Which of the crystals of space group R3m that contain nitrogen comes closest to a target minimum direct gap

To find a crystal among 10 crystals of space group R3m that contain nitrogen with a minimum direct gap of 2.25 eV (within 0.10 eV), I calculated candidates one at a time using PBEsol in Quantum ESPRESSO 7.5.

The table below lists the mean nearest-neighbour distance of each candidate, as known from earlier calculations.

```
candidate  mean nearest-neighbour distance (Å)
AlBPN                                    1.765
AlB3P2N2                                 1.794
TaRuCN                                   2.059
ScGa2InN4                                2.179
YAl2InN4                                 2.184
Li2Mg2PN                                 2.257
YInN2                                    2.187
Y2GaInN4                                 2.306
AlB4N5                                   1.569
NaCNO                                    1.511
```

Going by earlier results for crystals of space group R3m that contain nitrogen, those with a larger mean nearest-neighbour distance mostly have a smaller minimum direct gap. This guides which one to try. For AlB3P2N2, the first candidate, the calculation gives 0.95 eV. The value falls short, so the choice falls on NaCNO, which has a smaller mean nearest-neighbour distance of 1.511 Å. It gives 4.57 eV. A straight line through the last two results puts the target at a mean nearest-neighbour distance of about 1.692 Å. Of those left, AlBPN comes nearest (1.765 Å), and it gives 1.56 eV. With the last result too low, AlB4N5 follows (mean nearest-neighbour distance 1.569 Å, which is smaller), and it gives 3.79 eV. So the search ends without a match. Going by the results so far and the rule that guided the search, the crystal we want should have a mean nearest-neighbour distance between 1.569 Å and 1.765 Å, but none of the untried candidates lies in that window. The closest I got was AlBPN, at 1.56 eV.